The share of Sb replaced by As at which InSb (zinc blende) attains a given volume per atom

The share of Sb replaced by As is sought at which InSb (zinc blende) has a volume per atom of 35.53 Å³, within 0.30 Å³, using calculations with PBE+D3(BJ) in CP2K 2026.2. No settings other than 0, 25, 50, 75 and 100 % were accessible to the calculations.

At 75 %, the first run yields 30.42 Å³. The value is too low, but one run cannot show the direction. A second run at 25 % gives 33.76 Å³. The last step went the right way but not far enough, so the next run is at 0 %. It gives 35.51 Å³. The run at 0 %, with 35.51 Å³, meets the target of 35.53 Å³.